We sought the biaxial strain in the (001) plane at which the volume per atom of ZrInCuBi (P4/nmm) reaches 21.535 Å³, within 0.040 Å³, using PBE calculations in Quantum ESPRESSO 7.5. Only the settings -2, -1, 0, +1 and +2 % can be computed.

At 0 %, the first calculation gave 21.384 Å³.

So far the result is too low. It is known that stretching a crystal usually gives it more volume. The search therefore moves to +1 %. There the value is 21.550 Å³.

This lies within the tolerance of the target value. No further runs are needed.

From interpolation between the runs, exactly 21.535 Å³ corresponds to about +0.91 %.